## Finding the pressure that gives AlSb (zinc blende) a wanted volume per atom

Using PBEsol in VASP, we calculate the volume per atom of AlSb (zinc blende) at several values of the pressure until it reaches 28.29 Å³, within 0.10 Å³. Calculations are available only at 0, 2, 4 and 6 GPa, so the answer has to be chosen from among these settings.

A first calculation at 0 GPa yields 29.34 Å³. The result up to now is too high. It is known that pressure lowers the volume per atom, so the setting should be changed in that sense, and we therefore try 4 GPa, obtaining 27.51 Å³.

Taking the last two runs as points on a straight line puts the target at roughly 2.3 GPa. Running at 2 GPa, as near to that as the settings allow, gives 28.35 Å³. That is close enough to the target, and the search is complete after three runs.